**Ionisation energy of AlN (P6_3/mmc) as a function of thickness of a film with (10-10) faces**

At which thickness of a film with (10-10) faces does the ionisation energy of AlN (P6_3/mmc) reach 4.65 eV, within 0.02 eV? PBE calculations in GPAW answer this. The entries for this crystal cover 5.7, 8.6, 11.5 and 14.3 Å and no other settings.

The first run, at 8.6 Å, gives 4.78 eV.

Above target, direction unknown: a run at 14.3 Å gives 4.61 eV.

Runs at 8.6 Å and 14.3 Å bracket the target. A run at 11.5 Å gives 4.66 eV.

This is within the tolerance of the target, and the search ends after three runs.

The table below gives every run in the order it was made.

```
thickness (Å)  ionisation energy (eV)
8.6                              4.78
14.3                             4.61
11.5                             4.66
```